### Matching a given maximum atomic spin moment among crystals that contain bismuth

Among 8 crystals that contain bismuth, the one with a maximum atomic spin moment of 3.77 μB, within 0.10 μB, is sought. Candidates are calculated one after another with LAK, using VASP. Before these calculations, the structures had been relaxed with r2SCAN.

For each candidate, the density of states near the Fermi level has been determined in earlier calculations:

| candidate | structure | DOS within 0.2 eV of the Fermi level (states/eV per atom) |
|---|---|---|
| Cr3NiBi4 | P-3m1 | 0.4 |
| Sr2FeBiO6 | P4/mmm | 0.1 |
| KRu2BiO6 | Imm2 | 0.3 |
| FeRuBi2O6 | Cm | 0.2 |
| BiFeO3 | cubic perovskite | 0.3 |
| RuBiO3 | cubic perovskite | 0.6 |
| FeRuBi2O6 | C2/m | 0.3 |
| MnFeBi2O6 | R-3 | 0.3 |

For crystals that contain bismuth, a higher density of states near the Fermi level has in earlier results usually been accompanied by a smaller maximum atomic spin moment. The next candidate was selected accordingly.

The search begins with BiFeO3, which gives 4.09 μB. The result lies above the target, so Cr3NiBi4, whose density of states near the Fermi level is higher at 0.4 states/eV per atom, is calculated next. It yields 3.71 μB. This crystal is therefore the one sought.